The task is to set the biaxial strain in the (0001) plane so that the mean nearest-neighbour distance of SiC (R3m) is 1.8668 Å, give or take 0.0030 Å. We use MEAM calculations in LAMMPS. Only the following settings are possible for the runs: -2.4, -1.2, 0, +1.2 and +2.4 %.

The first run is at 0 %. It gives 1.8860 Å. It is known that stretching a crystal usually moves its atoms apart. The current value is too high, so the next setting was -2.4 %. This run gave 1.8578 Å. The last two runs give a linear estimate of about -1.6 %. The nearest available setting is -1.2 %. It gives 1.8717 Å. -2.4 % and -1.2 % are neighbouring settings. Their results enclose the target of 1.8668 Å. Still, both miss the tolerance. The nearer result is for -1.2 %, at 1.8717 Å. A straight line between them meets the target at about -1.6 %.